Here we search 12 crystals of four elements for an elastic constant C13 of 136.65 GPa, allowing 4.00 GPa. The calculations use PET-OMat-S in UPET and treat one candidate at a time.

Earlier calculations provide the volume per atom of every candidate, which we collect here.

```
candidate           volume per atom (Å³)
ZrVCo6Ge5 (P-6m2)                 13.093
GeBi2Te2Se2 (R-3m)                28.840
Fe2Cu2AsP (P4mm)                  12.488
VCrCd2Pt2 (R3m)                   19.091
Zr2Nb3C2N3 (R3m)                  11.694
Sc2AlFeO6 (R3)                    10.654
TiFe2RuO6 (R3)                    10.715
Fe6RuOsC8 (R3)                     8.934
Zn4TeSeS2 (P-4m2)                 23.242
CsNaSnN2 (P-4m2)                  22.632
MnCr3GaSn (P4mm)                  13.291
Ti2VSiC4 (P3m1)                   12.118
```

In earlier results for crystals of four elements, crystals whose volume per atom is larger mostly have an elastic constant C13 that is lower. This gives us a reasonable order in which to try the candidates.

The calculation for TiFe2RuO6 comes first and gives 151.70 GPa. We are above the target, and a crystal with a larger volume per atom comes next: Fe2Cu2AsP, at 12.488 Å³. Its result is 87.98 GPa. This is too low, so we turn to a crystal with a smaller volume per atom: Zr2Nb3C2N3, whose volume per atom is 11.694 Å³. It gives 180.00 GPa. That lies above the target, so we look for a larger volume per atom. The choice is Ti2VSiC4, whose volume per atom is 12.118 Å³, and the result is 134.04 GPa. The result lies within the tolerance, which makes this the crystal sought. No further candidates need to be checked.